**Which of the crystals of space group R32 meets a target formation energy**

Among 9 crystals of space group R32, which one reaches a formation energy of -1.12 eV/atom, within 0.04 eV/atom? Calculations with PBE in the unnamed plane-wave code go through them one at a time.

Each candidate's mean nearest-neighbour distance is available from earlier work, summarised here:

| candidate | mean nearest-neighbour distance (Å) |
|---|---|
| Cd5Sn | 3.1359 |
| TaNb2N3 | 2.2313 |
| NbInO3 | 2.1060 |
| NaLiTa2O6 | 2.0373 |
| BaGeO3 | 2.0891 |
| VInO3 | 2.0542 |
| AlInO3 | 1.9908 |
| TaInO3 | 2.1091 |
| ScBiO3 | 2.1817 |

Among crystals of space group R32, a larger mean nearest-neighbour distance has mostly gone with a higher formation energy in earlier results. That is used here to pick candidates.

1. For the first candidate, NaLiTa2O6, the calculated formation energy is -2.65 eV/atom.
2. That is too low, so a crystal with a larger mean nearest-neighbour distance is next: TaNb2N3, whose mean nearest-neighbour distance is 2.2313 Å. It gives -1.14 eV/atom.

That is a match, which ends the search after two runs.